**A search among crystals of the CsCl type that contain nickel for a given mean nearest-neighbour distance**

This search looks among 9 crystals of the CsCl type that contain nickel for one with a mean nearest-neighbour distance of 2.5014 Å, within 0.0060 Å. Candidates are calculated one by one with PET-OMat-S in UPET 0.3.1.

The following table lists the candidates with their mean atomic mass, known beforehand.

| candidate | mean atomic mass (u) |
|---|---|
| NiB | 34.75 |
| NiGe | 65.66 |
| AlNi | 42.84 |
| GaNi | 64.21 |
| ZnNi | 62.04 |
| MnNi | 56.82 |
| NiSn | 88.70 |
| CoNi | 58.81 |
| NiSi | 43.39 |

Earlier results for crystals of the CsCl type that contain nickel show a trend. Those with a higher mean atomic mass mostly have a larger mean nearest-neighbour distance. We use this to guide the choice.

The search begins with NiSn. Its mean nearest-neighbour distance is 2.7683 Å. The result is above the target. The next choice is ZnNi, with a lower mean atomic mass of 62.04 u. It gives 2.4994 Å. This is the crystal we were looking for. No more candidates are needed.